# Finding the biaxial strain in the (010) plane at which Si7Ge4Sn (Cm) reaches the wanted density

Using PET-OMat-S in UPET, we search for the biaxial strain in the (010) plane at which the density of Si7Ge4Sn (Cm) equals 3.870 g/cm³ within 0.008 g/cm³. Only the settings -3, -2, -1 and 0 % are available for runs.

Starting at -1 % gives 3.767 g/cm³. So far the result is too low, and stretching a crystal usually lowers its density. The search therefore moves to -3 %, giving 3.873 g/cm³. This is close enough to the target, and the search ends after two runs.